**LuScO3 (P3m1): finding the biaxial strain in the (0001) plane that gives the wanted minimum direct gap**

I want to know at which biaxial strain in the (0001) plane the minimum direct gap of LuScO3 (P3m1) reaches 3.91 eV, within 0.01 eV. I answer this with LDA calculations in GPAW. The available runs cover 0, +0.8, +1.6 and +2.4 % and nothing in between.

The run at +2.4 % comes out at 3.83 eV.

My first run used a setting at one end of the available range, and the value came out too low. That left only the settings on one side. I ran +1.6 % next, and it gave 3.87 eV.

A straight line through the last two runs reaches the target at about +0.80 %. The nearest setting available is +0.8 %, which gives 3.91 eV.

This lies close enough to the target of 3.91 eV, and I stopped after three runs.